**Search among crystals of three elements for a set effective hole mass**

Task: find which of 14 crystals of three elements has an effective hole mass of 1.7 mₑ, within 0.1 mₑ. The effective hole mass is calculated for one candidate at a time, with WC in SIESTA 5.4.2. Geometry relaxation was done with a different method, PBEsol, before these calculations. Band gap for each candidate, known from earlier calculations:

```
candidate          band gap (eV)
Si3GeO8 (C2/m)               3.7
SiGeO4 (I4_1md)              2.8
YNbO4 (P2/c)                 3.3
Sc2SeO2 (I4/mmm)             1.2
K5Br2Cl3 (R-3m)              4.7
SiCO4 (P2_1)                 6.4
Si2N2O (Cmc2_1)              5.1
Ga5As4P (R3m)                0.7
BaCa2As2 (Cmc2_1)            0.7
NaLiS2 (P3m1)                1.1
Al3InO6 (Cm)                 3.1
LaNbO4 (P-4m2)               1.3
Ga3InP4 (P-43m)              1.3
Al4As3P (P-43m)              1.2
```

The choice follows a trend seen in earlier results. For crystals of three elements, those with a larger band gap mostly have a larger effective hole mass.

Ga3InP4 is calculated first and gives 0.2 mₑ. Too low. Next is a crystal with a larger band gap: SiGeO4, at 2.8 eV. It gives 1.3 mₑ. Linear estimate from the last two results: band gap near 3.3 eV. Closest remaining candidate: YNbO4, at 3.3 eV. Result: 1.7 mₑ. This is the crystal that was looked for. The search ends after three runs.